### InCu2Ag (F-43m): setting the mean nearest-neighbour distance by pressure

Our goal here: a mean nearest-neighbour distance of 2.7008 Å for InCu2Ag (F-43m), within 0.0030 Å, by choosing the right pressure. All runs are done with r2SCAN+SOC in the unnamed code. You can pick from 0, 2, 4, 6 and 8 GPa, and no other settings are possible for the runs.

At 0 GPa, our first calculation gives 2.7167 Å. We know that pressure usually brings the atoms closer together. With the current value too high, that points towards 4 GPa, and the run there gives 2.6879 Å. A straight line through the last two runs reaches the target at about 2.2 GPa. The nearest setting available is 2 GPa, which gives 2.7017 Å. This is within the tolerance of the target, so the search stops here.